**Search for a specific mean nearest-neighbour distance among crystals that contain indium**

The question is which of 10 crystals that contain indium has a mean nearest-neighbour distance of 2.5490 Å, within 0.0200 Å. The mean nearest-neighbour distance was calculated for one candidate at a time, with PBE in SIESTA 5.4.2.

The mean atomic mass of each candidate is already known and is listed below.

| candidate | mean atomic mass (u) |
|---|---|
| Sc5In2N7 (C2/m) | 39 |
| GaIn4As3P2 (R3m) | 82 |
| YInN2 (I4_1/amd) | 58 |
| AlGa2In3As6 (P3m1) | 80 |
| InCd2P (Cmcm) | 93 |
| InSb (zinc blende) | 118 |
| Y2ScInN4 (I-4m2) | 49 |
| Ga4In4SbAs5P2 (Fmm2) | 81 |
| AlIn4BAs6 (C222) | 79 |
| MgZn2In2O6 (R3m) | 44 |

As a guide, earlier results for crystals that contain indium suggest that a higher mean atomic mass usually goes with a larger mean nearest-neighbour distance, and candidates are chosen on that basis.

The first candidate is GaIn4As3P2, with a calculated mean nearest-neighbour distance of 2.5921 Å. The value is too high. Moving to a lower mean atomic mass, the next candidate was AlIn4BAs6, with 79 u, and it gave 2.4569 Å. That is too low, so the next candidate should have a higher mean atomic mass: Ga4In4SbAs5P2, at 81 u. It gave 2.5464 Å. That matches the target of 2.5490 Å, so this crystal is the one looked for.